An ionisation energy of 4.9 eV, to within 0.1 eV, is sought among 11 sheets that contain boron. One candidate at a time is calculated with PBE in VASP 6.6.1. Earlier calculations have given the band gap for every candidate. These values are collected below.

| candidate | band gap (eV) |
|---|---|
| BP | 0.9 |
| AlB2N3 | 3.8 |
| Al3BN4 | 2.9 |
| BTeCl | 2.3 |
| B4P3N | 1.5 |
| B4PN3 | 2.8 |
| AlB3N4 | 4.1 |
| Al2BN3 | 3.2 |
| B2PN | 1.7 |
| BSb | 0.3 |
| BAs | 0.8 |

The choice is guided by earlier results for sheets that contain boron, in which the ionisation energy is mostly higher where the band gap is larger.

The first crystal calculated is BTeCl, with an ionisation energy of 5.7 eV. Too high a value calls for a smaller band gap, and BSb, with 0.3 eV, is calculated next, yielding 4.5 eV. A straight line through the last two results puts the target at a band gap of about 1.0 eV. Of the candidates left, BP comes nearest, at 0.9 eV. It gives 5.1 eV. By a straight line through the last two points, the target lies near a band gap of 0.7 eV. BAs, with 0.8 eV, comes closest and gives 4.9 eV. This is the crystal that was sought, and the search ends after four runs.